The change in volume per atom of Ti3V2N5 (R-3m) should come to -1.4 %, within 0.2 %. Runs with PBEsol in VASP 6.6.1 search for the pressure that gives it. The only available settings are 5, 10, 15 and 20 GPa.

A first run at 10 GPa yields -2.9 %.

That is too low, and one run does not show which way to go, so a second run follows at 15 GPa: -4.2 %.

Drawing a straight line through the last two results puts the target near 4.2 GPa. The closest available setting is 5 GPa, which gives -1.5 %.

With this result inside the tolerance, the search is complete.

All runs described above, in the order they were made:

```
pressure (GPa),change in volume (%)
10,-2.9
15,-4.2
5,-1.5
```